## Step by step: choosing the biaxial strain in the (11-20) plane for a wanted mean nearest-neighbour distance in SiC (P3m1)

In this example we wanted to know at which biaxial strain in the (11-20) plane the mean nearest-neighbour distance of SiC (P3m1) reached 1.8952 Å, within 0.0007 Å. We answered this with PBEsol calculations in VASP. We could only run calculations at 0, +0.75, +1.5 and +2.25 %, so we limited the search to these settings.

As a starting point we chose 0 %. The result was 1.8859 Å.

At this point the value was too low. We knew that stretching a crystal usually moves its atoms apart, so we chose +0.75 % as the next setting, on the side that this pointed to. It gave 1.8906 Å.

A straight line through the last two runs reached the target at about +1.48 %. The nearest setting available was +1.5 %, which gave 1.8953 Å.

That result fell within the tolerance of the target, and we ended the search after three runs.